For FeCoNi2 (Pmm2), the biaxial strain in the (001) plane that gives a volume per atom of 10.29 Å³, within 0.01 Å³, is sought here with PBEsol in Quantum ESPRESSO. Calculations can be carried out only at the following settings: -3, -2, -1 and 0 %.

At 0 %, the first run gives 10.58 Å³. Because stretching a crystal usually gives it more volume, a value that is too high indicates which side to search next. The choice is -1 %, giving 10.49 Å³. The last two runs, joined by a straight line, put the target near -3.2 %. -3 % is the closest available setting and gives 10.29 Å³. With 10.29 Å³, the run at -3 % meets the target. In total, three runs were made.